## Finding a suitable mean nearest-neighbour distance among crystals of space group R3m that contain tin

Among 11 crystals of space group R3m that contain tin, the aim was to find one with a mean nearest-neighbour distance of 2.448 Å, within 0.030 Å. Each candidate was calculated separately with PET-OMat-S in UPET. Before the search began, the mean atomic mass of each candidate was known. It is given below.

| candidate | mean atomic mass (u) |
|---|---|
| Cd4SnTeSe4 | 101.18 |
| ScTaPd2Sn2 | 112.69 |
| Si2Ge7Sn | 68.33 |
| SnPbTeS | 121.39 |
| Zr2Si3Sn2C3 | 54.02 |
| Si6SnC7 | 26.52 |
| Zn4SnS5 | 54.05 |
| Si7Sn3 | 55.27 |
| Si9Sn | 37.15 |
| Sc2Ni2SnTe | 75.60 |
| Si6SnC | 37.40 |

For crystals of space group R3m that contain tin, earlier results had shown that a higher mean atomic mass mostly went with a larger mean nearest-neighbour distance. The next candidate was chosen with this in mind.

For the first candidate, Si9Sn, the mean nearest-neighbour distance was 2.383 Å. Because the result was too low, the search turned to a higher mean atomic mass. Si6SnC, with a mean atomic mass of 37.40 u, gave 2.165 Å. With Si6SnC, the value moved away from the target instead of toward it. This showed that the mean atomic mass alone did not decide the result, and the search was continued. To bring the value up, a candidate with a higher mean atomic mass was needed. The choice was Si2Ge7Sn, at 68.33 u, and its result was 2.478 Å. This crystal was therefore the one sought, found after three runs.